# Searching crystals of space group I4/m for a target transverse speed of sound

Which of 11 crystals of space group I4/m has a transverse speed of sound of 3.52 km/s, within 0.09 km/s? Each candidate is calculated in turn. The calculations use PET-OMat-S in UPET 0.3.1. Earlier calculations supply the mean nearest-neighbour distance. The table gives it for every candidate.

```
candidate	mean nearest-neighbour distance (Å)
CrPd4	2.7499
Cu4Pd	2.5599
CrPt4	2.7438
HfV4N5	1.9916
Ta4NbC4	2.1445
CrNi4	2.4605
ThAl4C4	2.0712
HfTi4N5	2.1124
Al2TeSe4	2.4926
CoAu4	2.8229
VPt4	2.7304
```

Among crystals of space group I4/m, a larger mean nearest-neighbour distance mostly goes with a lower transverse speed of sound. Earlier results show this. The choice of candidate follows from it.

A first calculation for CrPt4 gives 2.09 km/s. This lies below the target. The search moves to a smaller mean nearest-neighbour distance. The candidate is Al2TeSe4 (2.4926 Å), and it gives 2.21 km/s. Too low. The next pick is HfTi4N5, whose mean nearest-neighbour distance is smaller, at 2.1124 Å. The result is 4.49 km/s. Too high. The next pick is CrNi4, whose mean nearest-neighbour distance is larger, at 2.4605 Å. The result is 3.43 km/s. It matches the target of 3.52 km/s. The search stops after four runs.